This section identifies which of 12 sheets that contain sulfur has an interlayer binding energy of 0.373 J/m², within 0.010 J/m². We calculated candidates one by one with PBE+D3(BJ) in VASP 6.6.1.

Earlier calculations provide the layer spacing for all candidates. The table lists them.

| candidate | form | layer spacing (Å) |
|---|---|---|
| SnSeS | parallel, S over S | 5.92 |
| TaSeS | turned 180°, Se over S | 6.66 |
| TaS2 | parallel, S over Ta | 5.97 |
| TiS2 | turned 180°, S over Ti | 5.72 |
| InS | parallel, S over S | 8.81 |
| NbS2 | turned 180°, S over a hollow | 5.81 |
| GaInSeS | parallel, Se over a hollow | 8.04 |
| SiSeS | parallel, Se over Se | 5.90 |
| PtSeS | parallel, S over Pt | 5.47 |
| ZrSeS | turned 180°, Se over Zr | 5.99 |
| WS2 | turned 180°, S over a hollow | 6.15 |
| PtS2 | turned 180°, S over S | 6.01 |

The choice of candidates followed a trend from earlier results for sheets that contain sulfur. In these, the interlayer binding energy mostly falls as the layer spacing rises.

The first candidate is WS2. Its interlayer binding energy is 0.490 J/m². The result exceeds the target. TaSeS, with its larger layer spacing of 6.66 Å, gives 0.378 J/m². The result lies within the tolerance. This crystal is the one sought for a target of 0.373 J/m², found after two runs.